The aim is to identify, among 9 crystals of space group P2/c that contain oxygen, one whose band gap equals 2.7 eV within 0.1 eV. Each candidate is calculated separately in GPAW 26.7.0 using PBE. Relaxation of the crystal structures had been carried out beforehand with PBEsol.

The table below gives the known mean atomic mass for every candidate.

```
candidate  mean atomic mass (u)
YNbO4                      41.0
ScTaO4                     48.3
TaAlO4                     45.3
NbSnO4                     45.9
LuTaO4                     70.0
ScNbO4                     33.6
YTaO4                      55.6
ZrTiO4                     33.8
LaTaO4                     64.0
```

For crystals of space group P2/c that contain oxygen, previous results show a tendency for the band gap to be larger where the mean atomic mass is higher. This is used to guide the search. The search begins with YTaO4, for which the calculated band gap is 4.0 eV. With the value too high, TaAlO4 is chosen next for its lower mean atomic mass of 45.3 u. The calculation returns 3.7 eV. Too high, so ZrTiO4 is tried next, with a lower mean atomic mass of 33.8 u. Its result is 2.7 eV. This lies within the tolerance around the target of 2.7 eV, so this crystal is the one sought. The search required three runs.